The question is which of 15 crystals of space group Fm-3m has an effective electron mass of 0.29 mₑ, within 0.03 mₑ. The effective electron mass is calculated with r2SCAN in GPAW 26.7.0, one candidate at a time.

The following table gives the minimum direct gap of the candidates. These values come from earlier calculations.

| candidate | minimum direct gap (eV) |
|---|---|
| Cs2SnI6 | 0.448 |
| SrTi2SnO6 | 1.813 |
| TiSnPb2O6 | 3.072 |
| Rb2AgBiCl6 | 3.144 |
| Rb2GeF6 | 7.219 |
| Na3YF6 | 6.106 |
| K2GeBr6 | 0.895 |
| MgWPb2O6 | 3.072 |
| Cs2SnCl6 | 3.197 |
| Li3Sb | 2.948 |
| Ba2ZnTeO6 | 1.603 |
| Cs2SnBr6 | 1.823 |
| K2NaRhF6 | 2.538 |
| Sr2ZrHfO6 | 4.104 |
| NaTlCl3 | 1.659 |

Among crystals of space group Fm-3m, a larger minimum direct gap mostly goes with a larger effective electron mass. Earlier results show this. The search uses it as a guide. The first calculation is for Ba2ZnTeO6. The result is 0.24 mₑ. The value lies below the target. So the next candidate should have a larger minimum direct gap. SrTi2SnO6 is chosen, at 1.813 eV. Its result is 0.65 mₑ. The value lies above the target. So the next candidate should have a smaller minimum direct gap. NaTlCl3 is chosen, at 1.659 eV. Its result is 0.28 mₑ. The condition is fulfilled by this crystal. No further candidates are examined.